## Protocol: selecting one of the films that contain oxygen by its electron affinity

Which of 14 films that contain oxygen has an electron affinity of 2.340 eV, within 0.100 eV? I calculate the electron affinity candidate by candidate with PBEsol in VASP. For each candidate the band gap is available from earlier calculations and is listed here.

```
candidate,crystal structure,film,band gap (eV)
NaNbO3(10-11),R-3,13.3 Å,3.84
LuNbO4(110),I4_1/amd,5.0 Å,3.70
Zn2CdO3(010),Imm2,20.0 Å,0.46
CeO2(111),fluorite,12.5 Å,1.92
MgO(110),rock salt,10.4 Å,2.09
In2O3(110),C2/m,9.5 Å,0.93
TaAgO3(11-20),R-3c,5.5 Å,2.19
VTlO3(010),Pbcm,16.4 Å,2.64
Al5GaO9(0001),–,"13 Å, Ga at the surface",4.00
ZrO2(001),I4_1/amd,13.3 Å,3.10
TeO2(010),P2_12_12_1,9.9 Å,2.86
TiO2(001),P2_1/c,9.9 Å,2.74
MgZnCdO3(11-20),P3m1,8.3 Å,1.20
Ca3CdO4(110),P4/mmm,11.9 Å,1.88
```

Guide for the search: among films that contain oxygen, earlier results show that a larger band gap mostly comes with a smaller electron affinity.

I begin with MgO(110) and obtain an electron affinity of 2.578 eV. The last value is too high. I continue with TaAgO3(11-20), whose band gap of 2.19 eV is larger, and get 3.446 eV. The result for TaAgO3(11-20) went against the expected direction, so the band gap is not all that matters. I carry on with the search. Since the result exceeds the target, I choose ZrO2(001), with a larger band gap of 3.10 eV. It yields 2.866 eV. The linear estimate points to a band gap of about 3.93 eV. I take Al5GaO9(0001), whose band gap of 4.00 eV is nearest among the remaining ones, and get 2.336 eV. This crystal is the one I was looking for, so the search ends here.